### The density of Si2Ge (I-4m2) as a function of biaxial strain in the (001) plane

The question taken up next concerns Si2Ge (I-4m2): which biaxial strain in the (001) plane gives it a density of 3.42 g/cm³, to within 0.01 g/cm³? It is settled by calculations with PBEsol in GPAW 26.7.0. Calculations are available at -1, -0.5, 0, +0.5 and +1 % and at no other settings.

The first run, at 0 %, gives 3.40 g/cm³.

So far the result is too low. It is known that stretching a crystal usually lowers its density, and this points the search toward -0.5 %. The value there is 3.42 g/cm³. Since this falls within the tolerance, the search is complete.